**Share of Ti replaced by Mo required for a target mean nearest-neighbour distance in HfTiN2 (P-6m2)**

For HfTiN2 (P-6m2), the share of Ti replaced by Mo giving a mean nearest-neighbour distance of 2.1520 Å, within 0.0006 Å, is located through LDA calculations in VASP 6.6.1. Permitted settings for the runs are 0, 33.3, 66.7 and 100 %. Intermediate values are not available.

A first calculation at 66.7 % yields 2.1571 Å. The result exceeds the target. A second run at 100 %, to find the direction, gives 2.1681 Å. Wrong direction. A run at 33.3 %, on the other side, gives 2.1533 Å. The step moved toward the target but fell short, so 0 % is next: 2.1519 Å. This is close enough to 2.1520 Å. The search is complete.